This section determines the biaxial strain in the (001) plane at which SiGe2SnO8 (C2/m) has a minimum direct gap of 5.52 eV, within 0.06 eV, using PBE0@PBE in GPAW. Before these calculations, all structures had been relaxed with LDA. Only the following settings are available for the runs: -3, -1.5, 0, +1.5 and +3 %.

With the first setting, −1.5 %, the value is 5.16 eV. The result falls short of the target. To find which way to move, a second run is made at −3 %, with 5.50 eV. That is close enough to 5.52 eV, so the search stops after two runs.